Among 12 crystals that contain aluminium, a crystal with an elastic constant C11 of 243.16 GPa, within 9.00 GPa, was sought by calculating the elastic constant C11 of one candidate after another with PET-OMat-S in UPET. The formation energy of each candidate is known from earlier calculations and is listed in the following table.

| candidate | formation energy (eV/atom) |
|---|---|
| V2Al3As3 (R32) | -0.04 |
| Al3Fe4 (I4/mmm) | -0.23 |
| Al7Pt (Fm-3m) | -0.23 |
| Al4CuRu (P4/mmm) | -0.26 |
| AlMoN2 (P6_3/mmc) | -0.55 |
| Ti4AlSiC2 (P-6m2) | -0.78 |
| Al2GaIn3N6 (P3m1) | -0.45 |
| TiNb3Al4Ru8 (R-3m) | -0.66 |
| Al3Bi2As (P3m1) | -0.03 |
| Al2Co2Cu3 (R3m) | 0.02 |
| Al2Re (P6_3/mmc) | 0.18 |
| Mn4AlInC2 (P-6m2) | -0.14 |

The choice was guided by earlier results for crystals that contain aluminium, in which a higher formation energy usually accompanied a lower elastic constant C11.

The initial candidate, Al7Pt, has a calculated elastic constant C11 of 153.71 GPa. Since the value falls short of the target, the next candidate is AlMoN2, whose formation energy is lower at -0.55 eV/atom. Its result is 512.91 GPa. The straight line connecting the two most recent results reaches the target at a formation energy of about -0.31 eV/atom, so Al4CuRu, with -0.26 eV/atom, is calculated next. It gives 191.06 GPa. Too low a value calls for a lower formation energy, so Al2GaIn3N6, with -0.45 eV/atom, follows and gives 244.39 GPa. This crystal is therefore the one that was sought, and the search ended there.